This search looks for the biaxial strain in the (001) plane that brings the band gap of SiO2 (I-42d) to 6.765 eV (tolerance 0.020 eV). Calculations use r2SCAN in GPAW 26.7.0. The available settings are limited to -3, -1.5, 0, +1.5 and +3 %, and the answer must be sought among these.

Starting point 0 %, result 6.603 eV. Below target. A second run at +3 % should show the direction. It gives 6.428 eV. The linear estimate says about -2.8 %. We ran the nearest available setting, -3 %, and got 6.753 eV. This falls within the tolerance of the target, and the search ends after three runs.